Finding the biaxial strain in the (001) plane at which SiO2 (rutile) reaches a target in-plane stress

Calculations with PBE in VASP 6.6.1 were used to determine the biaxial strain in the (001) plane at which SiO2 (rutile) attains an in-plane stress of −7.63 GPa, within 1.00 GPa. Within this study, runs can be made at -3, -1.5, +1.5 and +3 % and at no other setting.

We started at −3 %, which gives −17.09 GPa.

At this stage the result was too low. It is known that more stretching needs more tensile stress, so −1.5 % was chosen next, giving −7.76 GPa.

No further settings were tried, as this value falls within the tolerance. The search thus required two runs.